This exercise finds the biaxial strain in the (0001) plane giving AlGaInP3 (P3m1) a density of 3.625 g/cm³, within 0.008 g/cm³. All runs are GFN1-xTB calculations in tblite. Only the settings -3, -2, -1 and 0 % are available for runs.

Starting at -1 % gives 3.680 g/cm³.

It is known that stretching a crystal usually lowers its density. The value so far is too high, so the next run uses 0 %, with a result of 3.630 g/cm³. The result lies within the tolerance, and the target of 3.625 g/cm³ is met after two runs.